Finding the biaxial strain in the (001) plane that gives GaIn3Sb3P (Pmm2) the wanted mean nearest-neighbour distance

I want to know at what biaxial strain in the (001) plane the mean nearest-neighbour distance of GaIn3Sb3P (Pmm2) comes to 2.6856 Å, within 0.0010 Å, and I determine this from PBEsol+D3 calculations run in SIESTA. The settings open to me are 0, +0.75, +1.5 and +2.25 %. Nothing in between can be run.

The first run, at 0 %, gives 2.6721 Å. Status: the value is too low. From physics, stretching a crystal usually moves its atoms apart. I therefore ran +1.5 % next, which returned 2.6853 Å. This value is acceptable, and I stopped the search.